Goal: an electron affinity of 4.12 eV (tolerance 0.07 eV) among 15 films that contain cadmium. Method: HSE06 in VASP, one candidate per run. All structures used here had first been relaxed with PBEsol.

For each candidate, the band gap from earlier calculations is as follows.

| candidate | crystal structure | film | band gap (eV) |
|---|---|---|---|
| MgCdSe2(11-20) | R3m | 6.4 Å | 3.0 |
| ZnCd2SeS2(100) | Imm2 | 4.1 Å | 3.2 |
| CdHg2Te2Se(010) | – | 14 Å, Se at the surface | 1.0 |
| CdCN2(110) | I-42d | 3.4 Å | 3.7 |
| ZnCdTe2(110) | I-42d | 4.4 Å | 3.0 |
| Cd2Si2AsP3(11-20) | – | 8 Å, As at the surface | 1.1 |
| CaCdAsBr(11-20) | P-6m2 | 7.2 Å | 2.5 |
| CdS(001) | rock salt | 10.8 Å | 1.3 |
| Cd2Si2SbP3(11-20) | – | 8 Å, Sb at the surface | 1.0 |
| CaCd2As2(11-20) | P-3m1 | 8.7 Å | 1.1 |
| CdPbTe2(11-20) | R-3m | 8.8 Å | 1.1 |
| Cd2Hg3Te4Se(100) | Imm2 | 9.1 Å | 1.6 |
| CdHgTeS(11-20) | P3m1 | 6.6 Å | 2.2 |
| Zn2CdSe2S(11-20) | P3m1 | 10.1 Å | 2.8 |
| CdBiBrO2(010) | P2_1/m | 8.4 Å | 4.0 |

To choose among the candidates, I rely on earlier results for films that contain cadmium, which show that those with a larger band gap mostly have a smaller electron affinity. My first calculation was for CdHgTeS(11-20). It gave 3.90 eV. Since the value falls short of the target, I took Cd2Hg3Te4Se(100), whose band gap is smaller at 1.6 eV. The result was 4.01 eV. The result is below the target. Next came CdS(001), with a smaller band gap of 1.3 eV, which gave 4.37 eV. None of the candidates met the target of 4.12 eV. From the search rule and the results of three runs, I expect the wanted crystal to have a band gap between 1.3 eV and 1.6 eV. No untried candidate lies in that interval. My closest result is 4.01 eV, for Cd2Hg3Te4Se(100).